To find which of 10 crystals of space group R3 reaches a formation energy of -2.474 eV/atom within 0.100 eV/atom, the formation energy is calculated for one candidate after another with r2SCAN in VASP.

Candidates and their volume per atom, from prior calculations:

| candidate | volume per atom (Å³) |
|---|---|
| Ru4SiPb3 | 17.7 |
| Ru4SiSn3 | 16.3 |
| K6NbAsSe8 | 32.1 |
| ScAlGa2O6 | 9.9 |
| TiV2RuO6 | 10.2 |
| Ge7Sn5 | 27.7 |
| NaLiTa2O6 | 11.3 |
| Ru4SiGe3 | 14.0 |
| AlRuBi2O6 | 11.7 |
| Ga7As6P | 22.4 |

Among crystals of space group R3, a larger volume per atom mostly goes with a higher formation energy, according to earlier results. The search uses this. Starting with Ru4SiGe3 gives a formation energy of -0.357 eV/atom. The value is above the target, so ScAlGa2O6 comes next. Its volume per atom, 9.9 Å³, is smaller, and its result is -2.822 eV/atom. The straight line through the last two results reaches the target at a volume per atom of about 10.5 Å³, and TiV2RuO6 (10.2 Å³) is closest among those left. It gives -2.454 eV/atom. The target value -2.474 eV/atom is met by this crystal, and the search stops.